**Matching a wanted formation energy among crystals that contain calcium**

My aim was a crystal with a formation energy of -2.2934 eV/atom, within 0.1000 eV/atom, chosen from 11 crystals that contain calcium. I calculated each candidate's formation energy in turn with PBEsol in Quantum ESPRESSO 7.5.

The table below lists the volume per atom for every candidate, taken from earlier calculations.

```
candidate             volume per atom (Å³)
CaTaSbO6 (F-43m)                     13.35
CaAg2Pt3 (Cmmm)                      18.74
SrCa2S3 (P-3m1)                      23.70
BaCaTi2O6 (P4/mmm)                   11.96
CaMgS2 (R-3m)                        19.77
CaCdCu4Sn2S8 (P-42m)                 21.20
SrCaTi2O6 (Cmcm)                     11.43
CaZnSe2 (P3m1)                       27.86
SrCaTi2O6 (Fm-3m)                    11.58
SrCa2N2 (P-3m1)                      18.07
Ca2LaSiP (P4mm)                      31.45
```

For crystals that contain calcium, earlier results show a clear tendency: a larger volume per atom mostly comes with a higher formation energy. I let this guide the choice. I began with Ca2LaSiP and got -0.3552 eV/atom. That is too high, so next comes a crystal with a smaller volume per atom: CaMgS2, with 19.77 Å³. It gives -1.8401 eV/atom. Drawing a straight line through the last two results, I expect the target near a volume per atom of 16.20 Å³. The closest candidate left is SrCa2N2, at 18.07 Å³, which gives -0.7790 eV/atom. Against the rule of thumb, the result for SrCa2N2 drifted away from the target. The volume per atom alone does not decide, and I went on. Since the value is too high, I chose SrCaTi2O6 (Fm-3m), with a volume per atom of 11.58 Å³, which is smaller. The result is -3.2389 eV/atom. By a straight line through the last two points, the target should lie at a volume per atom near 14.07 Å³. I chose CaTaSbO6 (13.35 Å³) and got -2.3626 eV/atom. At -2.3626 eV/atom, CaTaSbO6 hits the target. I needed five runs to get there.